We want to find the strain along [010] under uniaxial stress at which Nb2CN (Pmmm) has a density of 7.87 g/cm³, give or take 0.01 g/cm³. The runs use PBE in VASP. The set of settings that can be run is fixed to 0, +0.75, +1.5 and +2.25 %.

We start at 0 % and get 7.96 g/cm³.

The result so far is too high. Since stretching a crystal usually lowers its density, the next run moves to +1.5 %, which gives 7.90 g/cm³.

A straight line through the last two runs reaches the target at about +2.25 %. The nearest available setting is +2.25 %, which gives 7.87 g/cm³.

Since the value is within the tolerance, the workflow stops at this point.